## Looking through crystals that contain silicon for a target mean nearest-neighbour distance

You wanted to know which of the 10 crystals that contain silicon has a mean nearest-neighbour distance of 2.62 Å, within 0.03 Å. Since the mean nearest-neighbour distance has to be calculated for one candidate at a time, I ran them one after another with r2SCAN in the unnamed code. The table below lists the mean atomic mass of each candidate, which was already known.

| candidate | structure | mean atomic mass (u) |
|---|---|---|
| Si3Ge3N8 | Cc | 29.6 |
| GeSiC2 | Cm | 31.2 |
| SiGe2Sn3N8 | Cm | 45.8 |
| TiSiO4 | F-43m | 23.3 |
| SiSe2 | P3_221 | 62.0 |
| Ti3WSi2Ge2 | Pmmm | 66.1 |
| SiSn | P6_3mc | 73.4 |
| Ti3TaSi4 | Pmm2 | 54.6 |
| Ti3MoSi2 | P-3m1 | 49.3 |
| SiGe | P-6m2 | 50.4 |

In earlier results for crystals that contain silicon, the ones with a higher mean atomic mass mostly have a larger mean nearest-neighbour distance too, so I picked candidates with that in mind.

The search began with SiGe2Sn3N8, at 1.96 Å. Since the result was below the target, I moved to SiSn, with a higher mean atomic mass of 73.4 u, and got 2.60 Å. That matches 2.62 Å, so this crystal is the one the search was after.